The question here is which biaxial strain in the (0001) plane gives La2O3 (P6/mmm) a band gap of 1.49 eV, within 0.01 eV. We calculate the band gap with PBEsol, using VASP 6.6.1. Our runs are limited to the settings -2, -1, 0, +1 and +2 %.

We start at 0 % and obtain 1.38 eV. The value lies below the target. Since a single run does not tell us the direction, we try -2 % next and obtain 1.28 eV. We fit a straight line to the last two runs and find the target at roughly +2.2 %. Running at +2 %, the nearest available setting, gives 1.49 eV. The search stops here, with three runs in total, because this value matches 1.49 eV closely enough.

Here are all the runs described above, listed from first to last:

| strain (%) | band gap (eV) |
|---|---|
| 0 | 1.38 |
| -2 | 1.28 |
| 2 | 1.49 |